The target is a band gap of 3.9 eV ± 0.1 eV for SiO2 (P6_322). The required share of Si replaced by Ge is found from r2SCAN+rVV10 runs in VASP. Structures were relaxed beforehand with PBE. The accessible settings are restricted to 0, 25, 50, 75 and 100 %.

The run at 100 % returns 3.5 eV.

The first run, at an extreme setting, gave a value too low, so only settings on one side remain. 75 % is next and gives 3.9 eV. This meets the target of 3.9 eV within tolerance, ending the search after two runs.